The target is a minimum direct gap of 1.452 eV, within 0.070 eV, among 13 crystals that contain gallium. Calculations with r2SCAN in VASP 6.6.1 were done for one candidate at a time.

The mean atomic mass was already available for all the candidates and is listed below.

| candidate | mean atomic mass (u) |
|---|---|
| ScGaIn2N4 (I-4m2) | 50.0 |
| GaInCu2S4 (I-4) | 55.0 |
| GaInB2N4 (P-42m) | 32.8 |
| Al3GaP4 (Cm) | 34.3 |
| GaB2As3 (P3m1) | 52.7 |
| Al2Ga2InAs5 (R3m) | 68.3 |
| Ga2In6Te7S (Amm2) | 109.6 |
| GaCuS2 (I-42d) | 49.3 |
| AlGa2As3 (P6_3mc) | 65.2 |
| Ga4InN5 (R-3m) | 46.4 |
| LuAlGa2Se6 (R3) | 81.5 |
| AlGa3Sb4 (P3m1) | 90.4 |
| GaSbAsP (R3m) | 74.3 |

Earlier results for crystals that contain gallium show that those with a higher mean atomic mass mostly have a smaller minimum direct gap, and this was used to guide the choice of candidates.

1. The calculation for GaInCu2S4, the first candidate, gives 0.812 eV.
2. As this is too low, a crystal with a lower mean atomic mass was needed, and GaInB2N4, at 32.8 u, gives 2.286 eV.
3. A linear estimate based on the last two results suggests a mean atomic mass of about 45.4 u. Of the remaining crystals, Ga4InN5 (46.4 u) lies nearest to this, and its result is 1.452 eV.

The result is within the tolerance of the target, which means this is the crystal being looked for. The search took three runs.